### Tuning the mean nearest-neighbour distance of Li2Te (antifluorite) by pressure

The aim is the pressure at which Li2Te (antifluorite) has a mean nearest-neighbour distance of 2.64 Å, within 0.01 Å. Runs with PBEsol in VASP are used to find it. The available settings are limited to 0, 2, 4 and 6 GPa.

A first calculation at 2 GPa yields 2.73 Å.

It is known that pressure usually brings the atoms closer together. The value so far being too high, 4 GPa was chosen next and gave 2.69 Å.

By a straight line through the two latest values, the target lies at about 6.5 GPa. At 6 GPa, the nearest setting, the result is 2.65 Å.

The value is close enough to the target, so no further run is needed. The search took three runs.